Among 13 crystals of space group P3m1 that contain selenium, the workflow searches for one with a minimum direct gap of 0.734 eV within 0.050 eV. The minimum direct gap is obtained from WC calculations in Elk 10.4.9, one candidate at a time. Before these calculations, the structures had been relaxed with a different method, PBEsol. Each candidate's mean atomic mass is already known. The table below lists these values.

| candidate | mean atomic mass (u) |
|---|---|
| ZnHgSeS | 94 |
| HgPbSe2 | 141 |
| MgBeSe2 | 48 |
| ZnPbSe2 | 108 |
| MgZnSe2 | 62 |
| MgZnCdSe3 | 73 |
| Ge2SnTe2Se | 100 |
| MgCdTeSe | 86 |
| MgZn3Se4 | 67 |
| Zn2Pb2Te2SeS | 114 |
| Pb3TeSeS | 143 |
| HgPbSeS | 130 |
| Zn2Cd2Te2SeS | 90 |

The choice of candidates is guided by earlier results for crystals of space group P3m1 that contain selenium: there, a higher mean atomic mass mostly comes with a smaller minimum direct gap.

The first calculation is for HgPbSe2. Its minimum direct gap comes out as 0.550 eV.

The last result falls short of the target, so Zn2Pb2Te2SeS is calculated next, with a lower mean atomic mass of 114 u. It gives 1.269 eV.

From the last two points, a straight line predicts a mean atomic mass of roughly 134 u. The nearest remaining crystal is HgPbSeS, with 130 u. It yields 0.744 eV.

That meets the target of 0.734 eV within the tolerance, and the search stops after three runs.